### Matching a wanted Fermi velocity among crystals of space group P-3m1

Here the aim is to find, among 12 crystals of space group P-3m1, one with a Fermi velocity of 10.5 ×10⁵ m/s, within 0.2 ×10⁵ m/s. The calculations use LDA in SIESTA and cover one candidate at a time. The table below lists the volume per atom of each candidate. These values come from earlier calculations.

```
candidate  volume per atom (Å³)
Nb2W                     16.489
VMoC2                     9.591
VMoN2                     9.010
AlCu2Ag                  13.222
TiVN2                     8.890
Ta2W                     16.466
SiSn                     26.349
In2CuAu                  19.320
TaVN2                     9.395
NbVN2                     9.425
NiRh2                    12.350
NiCu2Ag                  12.108
```

Earlier results for crystals of space group P-3m1 show that those with a larger volume per atom mostly have a higher Fermi velocity. This guides the choice.

First, VMoC2 is calculated. The result is 3.2 ×10⁵ m/s.

The value is too low. So the search moves to a larger volume per atom. The next candidate is In2CuAu (19.320 Å³), which gives 10.5 ×10⁵ m/s.

The value is close enough to 10.5 ×10⁵ m/s. This crystal is therefore the answer.